**Finding the pressure that gives Sn2SeS3 (P3m1) a chosen density**

Task: find the pressure that brings the density of Sn2SeS3 (P3m1) to 5.267 g/cm³. The result may deviate by 0.020 g/cm³. We compute with rev-vdW-DF2 in Quantum ESPRESSO 7.5. We can run the calculation at 0, 1, 2 and 4 GPa, and at no other setting.

At 0 GPa, the first run yields 4.767 g/cm³. The value so far is too low. We know that pressure raises the density. The next setting is therefore 2 GPa. It gives 5.055 g/cm³.

A linear estimate puts the target at about 3.5 GPa. The closest setting we can use is 4 GPa. This yields 5.257 g/cm³. The target of 5.267 g/cm³ is met within the tolerance. The search stops here.